Runs with PBEsol in VASP are used to find the strain along [111] under uniaxial stress at which KCl (rock salt) reaches a volume per atom of 30.551 Å³. A deviation of up to 0.009 Å³ is accepted. Calculations are available only at -1, -0.5, 0, +0.5 and +1 %.

A first calculation at +0.5 % yields 30.526 Å³.

A result that is too low calls for a change of setting. The change is chosen because stretching a crystal usually gives it more volume. +1 % is taken next. It yields 30.573 Å³. +0.5 % and +1 % are neighbouring settings. The target of 30.551 Å³ lies between their results. Neither result is within the tolerance. The closer one is +1 %, with 30.573 Å³. A straight line between the two results reaches the target at about +0.77 %.